This search looks for the pressure that brings the minimum direct gap of AlB3N4 (Pmm2) to 4.12 eV. A deviation of up to 0.03 eV is accepted. All runs use HSE06@PBE in GPAW. The atomic positions and cell shapes were taken from a prior rev-vdW-DF2 relaxation. Calculations could be carried out at 0, 1.5, 3, 4.5 and 6 GPa and at no other settings.

A first calculation at 0 GPa returns 4.07 eV.

Since the first setting lies at one end of the range, a result that is too low leaves only one side open. The search moves to 1.5 GPa. This run gives 4.21 eV.

Between 0 GPa and 1.5 GPa there is no further setting to try. The target of 4.12 eV falls between their results, yet neither is close enough. Of the two, 0 GPa comes closest with 4.07 eV. A straight line through both results crosses the target at roughly 0.5 GPa.